For InAs (rock salt), I searched for the volume per atom that gives a pressure of -2.7 GPa within 0.3 GPa, using LDA in the unnamed code. Only 21.98, 22.868, 23.673 and 24.297 Å³ can be run, and nothing in between.

At 24.297 Å³ the result is -6.0 GPa.

The value so far is too low. Since a smaller volume means a higher pressure, the next setting to try is 22.868 Å³, which gives -2.7 GPa. This meets the target within the tolerance. Total: two runs.